# Maximum instantaneous d-shell moment of crystals that contain sulfur: search for a target value

Calculations with PBEsol+DMFT in w2dynamics were made, one candidate at a time, to find which of 10 crystals that contain sulfur had a maximum instantaneous d-shell moment of 1.87 μB within 0.04 μB. The crystal structures had been relaxed with r2SCAN beforehand. The calculations assume a paramagnet at 600 K.

The candidates, with their maximum lasting d-shell moment from earlier calculations, were as follows.

```
candidate,max. lasting moment of a d shell (μB)
MoS2 (rutile),0.242
Ti3VS8 (Immm),0.833
NiWS4 (P2/c),0.144
VGeS4 (I4_1md),0.647
Sr2CuS3 (Immm),0.014
CaPdS2O (Cmcm),0.191
Ti5SeS3 (Cm),0.225
Zr2V2SeS7 (Cm),0.969
TiSnS4 (I-4),0.000
VS2 (rutile),0.456
```

For crystals that contain sulfur, a larger maximum lasting d-shell moment had mostly gone with a larger maximum instantaneous d-shell moment in earlier results, and this was used to decide which candidate to try.

First, Ti5SeS3 was calculated: 1.64 μB. Since the value fell short of the target, VS2, with its larger maximum lasting d-shell moment of 0.456 μB, was taken next, giving 1.85 μB. Its result matched 1.87 μB within the tolerance, which made it the crystal looked for.